Target: volume per atom of In3AsP2 (P3m1) equal to 26.73 Å³ ± 0.02 Å³, varying the biaxial strain in the (0001) plane. Method: GFN1-xTB, run in tblite 0.8.0. The set of permitted settings is restricted to -1.5, -1, -0.5 and 0 %.

Run 1: at 0 %, result 27.03 Å³. It is known that stretching a crystal usually gives it more volume. With the present value too high, the next run uses -1 % and gives 26.72 Å³. The result lies within the tolerance, so the search ends here. By interpolation, the setting for exactly 26.73 Å³ is about -0.968 %.